Search for a given width of the top valence band among crystals that contain nitrogen

The aim is to identify, among 11 crystals that contain nitrogen, a crystal whose width of the top valence band is 1.3 eV within 0.1 eV. Calculations with r2SCAN in the unnamed plane-wave code are performed on one candidate at a time.

Previous calculations have established the volume per atom of each candidate, and these values are summarized in the table.

```
candidate    structure  volume per atom (Å³)
Sr3BiN           Pm-3m                 28.51
GaN           wurtzite                 11.37
Sr3SbN           Pm-3m                 27.90
YN           rock salt                 14.67
AlN        zinc blende                 10.43
AlN           wurtzite                 10.40
Li3N            P6/mmm                 10.88
Cu3N             Pm-3m                 13.58
BN         zinc blende                  5.88
CsVN2            Fd-3m                 17.98
GaN        zinc blende                 11.37
```

Prior results for crystals that contain nitrogen suggest that the width of the top valence band is mostly smaller where the volume per atom is larger, and the search makes use of this relation.

The first candidate is AlN (wurtzite), and its width of the top valence band comes out at 2.4 eV. Since the value exceeds the target, the search turns to a crystal with a larger volume per atom, namely YN (14.67 Å³). The result is 2.3 eV. Because this value is above the target, the next calculation concerns CsVN2, whose volume per atom is larger, at 17.98 Å³. It returns 1.3 eV. The value lies within the tolerance of the target, and the crystal sought has been identified after three runs.